A wanted Debye temperature among crystals that contain arsenic

Among 12 crystals that contain arsenic, which one comes to a Debye temperature of 168.4 K, within 5.0 K? To find out, r2SCAN calculations are run in the unnamed code, one crystal at a time.

For each candidate, the volume per atom is already available from earlier work. The table lists them.

| candidate | volume per atom (Å³) |
|---|---|
| Ga4SbAsP2 (Amm2) | 22.9 |
| Ga5AsP3N (Imm2) | 18.6 |
| Al3Ga2InAs6 (P31m) | 23.7 |
| RbSn2AsBr2 (P-6m2) | 32.4 |
| GaAlAs2 (P3m1) | 22.8 |
| In2AsP (R-3m) | 21.8 |
| In6AsN5 (P31m) | 17.2 |
| Al3SbAs2 (P3m1) | 25.0 |
| Al3In3SbAs2P3 (Pm) | 25.1 |
| In4SbAsP2 (Amm2) | 28.7 |
| In4As3P (Amm2) | 27.8 |
| GaInAsN (I2_12_12_1) | 18.7 |

For crystals that contain arsenic, earlier results suggest that volume per atom and Debye temperature move in opposite directions: a larger volume per atom usually means a lower Debye temperature. This is how the candidates are chosen.

Candidate 1 is GaAlAs2. The calculation gives 369.8 K. Too high, so a larger volume per atom is wanted next. RbSn2AsBr2, with 32.4 Å³, gives 166.8 K. This crystal is the one that was looked for, so the search stops here.